Tuning the band gap of BaLiLaTeO6 (F-43m) by pressure

Task: find the pressure at which the band gap of BaLiLaTeO6 (F-43m) reaches 3.93 eV, within 0.03 eV. Calculations with r2SCAN in the unnamed plane-wave code answer this. At 0, 4, 8 and 16 GPa a run is possible, and at no other setting.

Starting at 16 GPa yields 4.59 eV. Already at an end of the range, the first run gave a value that is too high. That leaves settings on one side only. Next is 4 GPa, which gives 4.12 eV. Drawing a straight line through the last two results puts the target at about -0.9 GPa. The run at 0 GPa, the nearest setting, gives 3.92 eV. That is within the tolerance of the target, so the search ends.